Ga3InN4 (P3m1): setting the volume per atom by means of share of In replaced by Al

This section describes a search for the share of In replaced by Al that brings the volume per atom of Ga3InN4 (P3m1) to 11.11 Å³, within 0.06 Å³. All runs use PBEsol in VASP. Runs can be carried out at 0, 33.3, 66.7 and 100 % only.

A first calculation is carried out at 33.3 %. It gives 11.91 Å³.

The value exceeds the target, but one run alone does not indicate the direction of change. A second calculation at 66.7 % gives 11.50 Å³.

Fitting a straight line to the two most recent runs gives an estimate of about 98 %. The nearest setting that can be used is 100 %, where the result is 11.14 Å³.

This is sufficiently close to 11.11 Å³, and the search concludes at this point.